At which biaxial strain in the (0001) plane does the strain normal to the plane of Lu2O3 (P-3m1) come to 0.9 %, within 0.2 %? We answer this with PBE+D3 calculations in SIESTA. Runs are available at -1.5, -0.75, +0.75 and +1.5 % and at no other setting.

A first calculation at +1.5 % gives -1.7 %.

With the value too low, the study turns to the side that the physics favours, because a crystal that is stretched in a plane usually gets thinner across it. It runs +0.75 % and obtains -0.9 %.

From the last two runs, a linear estimate puts the target at about -0.94 %. The run at -0.75 %, the nearest available setting, returns 0.8 %.

That meets the target of 0.9 % within the tolerance, and the search stops after three runs.